We search 12 crystals that contain tantalum for a mean nearest-neighbour distance of 2.193 Å, within 0.030 Å, with one PBE calculation in GPAW 26.7.0 per candidate.

The table gives the known mean atomic mass of each candidate.

| candidate | structure | mean atomic mass (u) |
|---|---|---|
| TaNb3P4 | Pmm2 | 72.95 |
| TaNbTe8 | P422 | 129.47 |
| TiTaRu4 | F-43m | 105.52 |
| NaLiTaNbO6 | R3 | 39.98 |
| Ba2ScTaO6 | Fm-3m | 59.66 |
| NaTaO3 | cubic perovskite | 50.39 |
| TaCu2 | cubic Laves | 102.68 |
| TiTaNi4 | F-43m | 77.26 |
| TaCo2Ag | P4/mmm | 101.67 |
| Ta6GaGe | Pm-3 | 153.51 |
| TaNbN2 | P3m1 | 75.47 |
| TaGaSe4 | Cmmm | 94.43 |

Since earlier results for crystals that contain tantalum show that a higher mean atomic mass mostly goes with a larger mean nearest-neighbour distance, the choice follows this trend. We start with TiTaNi4, whose mean nearest-neighbour distance comes out as 2.518 Å. Since the result is too high, we turn to a lower mean atomic mass and take NaTaO3 (50.39 u). It gives 2.156 Å. A linear estimate from the last two results places the target at a mean atomic mass of about 53.14 u. The closest remaining candidate is Ba2ScTaO6, at 59.66 u, which gives 2.213 Å. This crystal matches the target of 2.193 Å within tolerance and is the one sought, found after three runs.